The question was at which biaxial strain in the (001) plane the density of Si3N4 (I-43d) reaches 3.40 g/cm³, to within 0.01 g/cm³. I've tried to answer it with PET-OMat-S+D3(BJ) calculations in UPET. The set-up only allows runs at 0, +1, +2 and +3 %, so I can't check any intermediate values.

I started at 0 %, which gave 3.47 g/cm³. Because stretching a crystal usually lowers its density, a value that is too high tells you which side of the range to search. I therefore went to +2 % and got 3.40 g/cm³. That falls within the tolerance, so no further runs were needed.